The task is to determine the share of Se replaced by Te that brings the volume per atom of Rb2Se (antifluorite) to 50.0 Å³ ± 0.4 Å³, by calculations with PBEsol in VASP 6.6.1. Only the settings 0, 33.3, 66.7 and 100 % can be computed.

Run one is made at 0 % and gives 42.0 Å³.
A value too low at the extreme setting leaves settings on one side only. Of these, 33.3 % comes next. Its result is 44.5 Å³.
The direction was right and the step too short. At 66.7 %, further on, the value is 47.3 Å³.
The last two runs, joined by a straight line, meet the target near 99 %. Of the available settings, 100 % is closest. It gives 50.1 Å³.
This is within the tolerance, and the search ends.

The table gives every run in order of execution.

| share replaced (%) | volume per atom (Å³) |
|---|---|
| 0 | 42.0 |
| 33.3 | 44.5 |
| 66.7 | 47.3 |
| 100 | 50.1 |